Which of 15 crystals of three elements has a minimum direct gap of 0.29 eV, within 0.06 eV? The minimum direct gap is calculated with TPSS in VASP 6.6.1, one candidate at a time. Prior to these calculations, the structures were relaxed with r2SCAN+D3(BJ).

For every candidate, the mean atomic mass is known in advance, as listed here.

```
candidate	structure	mean atomic mass (u)
Sn2Se3S	Pc	84.40
MgSn5O6	Pm	59.49
Bi2Sb4Te9	P-3m1	136.89
MoSeS	R3m	68.99
PtSnS4	P3m1	73.67
Sn4Se7S	Pm	88.31
Sn2Se3S	Cm	84.40
WMo3S8	Imm2	60.68
Sn2SeS3	C2/m	68.76
Zr4Se7S	Pm	79.15
In4Se3S	Cm	91.03
GaB3N4	C2/m	19.77
HfSn3S8	C2/m	65.92
PHF2	P2_12_12_1	17.49
Sn3Se4S2	P3m1	81.79
```

Among crystals of three elements, those with a higher mean atomic mass have mostly had a smaller minimum direct gap in earlier results, and the search uses this as a guide. The first candidate is PtSnS4, with a calculated minimum direct gap of 1.63 eV. Since the value exceeds the target, a crystal with a higher mean atomic mass is chosen next. This is Bi2Sb4Te9, at 136.89 u, which gives 0.27 eV. This matches the target within the tolerance, so this crystal is the one sought.